# Thickness of a film with (001) faces as a control on the minimum direct gap of MgO (rock salt)

For MgO (rock salt), the question is which thickness of a film with (001) faces yields a minimum direct gap of 4.16 eV within 0.01 eV. Calculations with r2SCAN, carried out in VASP 6.6.1, provide the answer. No settings other than 4.2, 6.3, 8.4 and 10.5 Å were considered in the runs.

The first run, at 10.5 Å, gives 4.30 eV.

Starting from an end setting, the search obtained a value above the target, so only settings on the opposite side remain under consideration. Of these, 8.4 Å is taken next and gives 4.25 eV.

The last step went in the right direction but not far enough, so the next run goes further, to 6.3 Å. It gives 4.16 eV.

The target is reached at 6.3 Å, where the value is 4.16 eV.